Of 16 crystals of three elements, one was sought with a volume per atom of 17.86 Å³, within 0.80 Å³. The volume per atom was calculated candidate by candidate, using PET-MAD-S 1.6 in UPET. The mean atomic mass of each candidate was already known:

```
candidate  structure  mean atomic mass (u)
AlB2N3        P6_3mc                    15
B3SbP2          Imm2                    36
Ga5Sb4As       I-4m2                    91
TaW2Mo3       P4/mmm                   139
Ca6As3P         R-3m                    50
Ga3AlAs4       P-43m                    67
Li4AgCl5      I4/mmm                    31
AlGa3F12       Im-3m                    29
Ga2AsP           R3m                    61
ZnGeTe2         R-3m                    98
WSiO4           Cmmm                    46
Ga2CdO4       spinel                    45
VTl3Se4        I-43m                   122
AlGa3Sb4       P-43m                    90
InAsS2         P-6m2                    63
K2Na3Cl5      I4/mmm                    32
```

Among crystals of three elements, a higher mean atomic mass had mostly gone with a larger volume per atom in earlier results. The search was steered by this. The search began with K2Na3Cl5. Result: 25.98 Å³. Since the value was too high, the next candidate needed a lower mean atomic mass. AlB2N3, at 15 u, was run and gave 7.41 Å³. The last two results, joined by a straight line, placed the target near a mean atomic mass of 25 u. The nearest candidate left, AlGa3F12 at 29 u, was run next and gave 12.87 Å³. Result too low. Moved to a higher mean atomic mass with Li4AgCl5 (31 u): 18.28 Å³. That matched the target of 17.86 Å³ within the tolerance, and the search among crystals stopped here.